# Finding the strain along [010] under uniaxial stress at which W4Se5S3 (Cm) reaches a target uniaxial stress

Goal: find the strain along [010] under uniaxial stress that gives W4Se5S3 (Cm) a uniaxial stress of -1.4 GPa, to within 0.3 GPa. Method: r2SCAN+D3(BJ) in VASP 6.6.1. The available settings are -1.5, -0.75, +0.75 and +1.5 %. No other values can be run.

The search begins at -1.5 %, where the value is -3.4 GPa.
The current result is too low. We know that more stretching needs more tensile stress. So we move to +0.75 %. The result there is 1.5 GPa.
Draw a straight line through the last two points. It hits the target near -0.58 %. The next run is at -0.75 % and gives -1.6 GPa.
That is close enough to -1.4 GPa. We stop here.